**Searching crystals that contain chromium for a wanted density of states near the Fermi level**

Which of 10 crystals that contain chromium has a density of states near the Fermi level of 1.56 states/eV per atom, within 0.04 states/eV per atom? The density of states near the Fermi level was calculated with optB86b-vdW in VASP 6.6.1, one candidate at a time.

Earlier calculations give the following values of volume per atom for the candidates.

| candidate | structure | volume per atom (Å³) |
|---|---|---|
| VCrNi8 | P4/m | 10.758 |
| TiCrN2 | P4/mmm | 9.133 |
| Cr3B4 | Immm | 7.937 |
| TaCrN2 | P4/mmm | 9.865 |
| TaCrC2 | P4/mmm | 10.210 |
| Ti4Cr2AlSn | R-3m | 15.392 |
| CrFeNiCu | P4mm | 11.141 |
| Cr2GaCo | Heusler | 12.353 |
| Cr2TlCo | Heusler | 15.031 |
| ZnCrFeNi | P4mm | 12.395 |

Within crystals that contain chromium, the volume per atom and the density of states near the Fermi level have mostly risen together in earlier results: a larger volume per atom, a higher density of states near the Fermi level. That helps decide where to look.

First in line is VCrNi8. Its density of states near the Fermi level is 1.33 states/eV per atom. That is too low, so a crystal with a larger volume per atom comes next: Cr2GaCo, with a volume per atom of 12.353 Å³. It gives 1.22 states/eV per atom. With Cr2GaCo the value went the wrong way, contrary to the rule of thumb. Clearly the volume per atom does not decide everything, and the search goes on. Since the value is too low, the next candidate should have a larger volume per atom. That is Cr2TlCo, at 15.031 Å³, and it yields 1.56 states/eV per atom. This crystal meets the target of 1.56 states/eV per atom and is the one we wanted. The search took three runs.